# Maximum zone-centre phonon frequency without LO shift among crystals of four elements

We search 11 crystals of four elements for a maximum zone-centre phonon frequency without LO shift of 739 cm⁻¹, within 20 cm⁻¹. The calculations use SevenNet-0 in SevenNet. One candidate is done at a time.

Earlier calculations give the volume per atom of each candidate:

```json
[
  {"candidate": "Ba2BiSbS6 (C2/m)", "volume per atom (Å³)": 27.58},
  {"candidate": "HfZn4SiO8 (I-4)", "volume per atom (Å³)": 12.96},
  {"candidate": "NaLaZr2O6 (Pmm2)", "volume per atom (Å³)": 14.63},
  {"candidate": "YSc2In2N5 (Immm)", "volume per atom (Å³)": 12.82},
  {"candidate": "TiTaPb2O6 (P4/mmm)", "volume per atom (Å³)": 13.22},
  {"candidate": "Au2HgSiTe4 (I-42m)", "volume per atom (Å³)": 32.01},
  {"candidate": "LaYAl2O6 (Imm2)", "volume per atom (Å³)": 10.81},
  {"candidate": "Al2Ga4As3P3 (P-4m2)", "volume per atom (Å³)": 22.15},
  {"candidate": "Lu2ScAlO6 (R3)", "volume per atom (Å³)": 11.69},
  {"candidate": "SrSnSO2 (P4/mmm)", "volume per atom (Å³)": 17.35},
  {"candidate": "Li16Sb2N8O (R-3)", "volume per atom (Å³)": 10.00}
]
```

In crystals of four elements, the maximum zone-centre phonon frequency without LO shift is mostly lower where the volume per atom is larger. Earlier results show this, and we use it to choose.

For HfZn4SiO8, the first candidate, the calculation gives 813 cm⁻¹. Since the result is too high, the next candidate has a larger volume per atom. This is SrSnSO2, with 17.35 Å³. Its result: 551 cm⁻¹. Draw a straight line through the last two results. The target falls at a volume per atom of roughly 14.20 Å³. Next: NaLaZr2O6, with 14.63 Å³. It gives 738 cm⁻¹. This is the crystal that was sought.